## Worked exercise: setting the mean nearest-neighbour distance of GeSnTe2 (R-3m) through the biaxial strain in the (0001) plane

The exercise asked at which biaxial strain in the (0001) plane the mean nearest-neighbour distance of GeSnTe2 (R-3m) reached 3.045 Å, within 0.002 Å. Calculations with LDA in SIESTA 5.4.2 were used to answer it. The available settings were 0, +1.2, +2.4 and +3.6 %, and no calculations were made between or beyond them.

The search started with a run at 0 %, which gave 3.016 Å.

The result so far was too low. Since stretching a crystal usually moves its atoms apart, the next run used +2.4 %, which gave 3.044 Å.

This was within the tolerance of the target, and the search ended after two runs.